Screening of crystals of space group Pmn2_1 for a given minimum optical phonon frequency

Among 10 crystals of space group Pmn2_1, we searched for one with a minimum optical phonon frequency of 100.17 cm⁻¹ to within 4.00 cm⁻¹. Each candidate was calculated in turn with PBEsol as implemented in GPAW. Previous calculations give the bulk modulus of all candidates. They are summarised in the table that follows.

| candidate | bulk modulus (GPa) |
|---|---|
| Al2AsP | 80.1 |
| FeTeS | 132.9 |
| CdPbSe2 | 46.8 |
| RuAsP | 187.0 |
| LiGaS2 | 42.5 |
| Ga2SbAs | 59.3 |
| Rb4PCl | 9.0 |
| RuSbAs | 145.7 |
| LiBiPCl | 30.9 |
| Al2SbAs | 62.0 |

For crystals of space group Pmn2_1, earlier results indicate that the minimum optical phonon frequency is mostly higher where the bulk modulus is higher. The choice of candidates follows this trend.

1. We started with Ga2SbAs, which gave 50.11 cm⁻¹.
2. Since the value was below the target, we chose a crystal with a higher bulk modulus. The choice was FeTeS, at 132.9 GPa, which gave 126.82 cm⁻¹.
3. With the result above the target, we turned to Al2AsP, whose bulk modulus of 80.1 GPa is lower. It yielded 86.29 cm⁻¹.

After three runs, no candidate met the search criterion. The values obtained, together with the selection rule, place the bulk modulus of the sought crystal between 80.1 GPa and 132.9 GPa. No remaining untested crystal has a bulk modulus in that range. The nearest value, 86.29 cm⁻¹, was obtained for Al2AsP.